## Finding the right share of Cd replaced by Hg for a target lattice parameter b of CdSe (wurtzite)

For CdSe (wurtzite), which share of Cd replaced by Hg brings the lattice parameter b to 7.486 Å, give or take 0.003 Å? We find out by running PBEsol in the unnamed code. Calculations can be done at 0, 25, 50, 75 and 100 % and at no other settings.

Starting at 100 %, we obtain 7.505 Å. We started at the edge of the range and landed too high. From here the search can only go one way, so we try 75 %. This gives 7.487 Å. That meets the target, so we stop after two runs.